**Searching among crystals that contain nickel for a given volume per atom**

Calculations with PBE in Quantum ESPRESSO 7.5 are used to find which of 14 crystals that contain nickel has a volume per atom of 12.305 Å³, within 0.200 Å³. They are made for one candidate at a time.

The following table lists the known mean atomic mass of every candidate.

| candidate | structure | mean atomic mass (u) |
|---|---|---|
| FeNiB | Fmmm | 41.8 |
| CoNiPd2 | Pmm2 | 82.6 |
| NbNi3 | I4/mmm | 67.2 |
| Al3Ni2 | P-3m1 | 39.7 |
| FeNiAu2 | P4/mmm | 127.1 |
| FeCo2Ni | P4mm | 58.1 |
| AlNiCu2 | Heusler | 53.2 |
| MgZnNiAu | P4/mmm | 86.3 |
| TiGaCoNi | P4mm | 58.8 |
| GaNi2Cu2Ag3 | Pmmm | 79.7 |
| NiPdGe | P3m1 | 79.2 |
| Mn2Fe4CoNi | Pmmm | 56.4 |
| Fe5Ni3Pt2 | R-3m | 84.5 |
| TlNi2S2 | I4/mmm | 77.2 |

For crystals that contain nickel, previous results indicate that the mean atomic mass and the volume per atom tend to rise together, those with a higher mean atomic mass mostly having a larger volume per atom. We use this to pick candidates.

Starting with FeNiB, we find a volume per atom of 8.918 Å³.

Too low. Following the rule of thumb, we choose TlNi2S2, whose mean atomic mass of 77.2 u is higher, and find 18.652 Å³.

Joining the last two results by a straight line, we expect the target at a mean atomic mass of about 54.1 u. Among those left, AlNiCu2 (53.2 u) is nearest and gives 12.118 Å³.

This crystal is therefore the one we were looking for.